We want to find the pressure at which MgCd2SnO4 (P4mm) has a band gap of 0.46 eV, to within 0.01 eV, using PBE calculations in the unnamed plane-wave code. Calculations are available only at the following settings: 0, 2.5, 5, 7.5 and 10 GPa.

We begin at 0 GPa and obtain 0.25 eV. The opening run was placed at the edge of the range of settings. Its result fell short of the target, which leaves only the settings on one side to explore. Moving to 5 GPa gives 0.32 eV. Since the last step helped but fell short, we take a further step to 7.5 GPa, which gives 0.39 eV. A linear estimate from the last two points puts the target near 10.0 GPa, so we run at 10 GPa, the closest setting, and obtain 0.46 eV. The result lies within the tolerance of the target value, so no further runs are needed.

For reference, all of the runs discussed so far are collected in the following table in the order in which they were made.

| pressure (GPa) | band gap (eV) |
|---|---|
| 0 | 0.25 |
| 5 | 0.32 |
| 7.5 | 0.39 |
| 10 | 0.46 |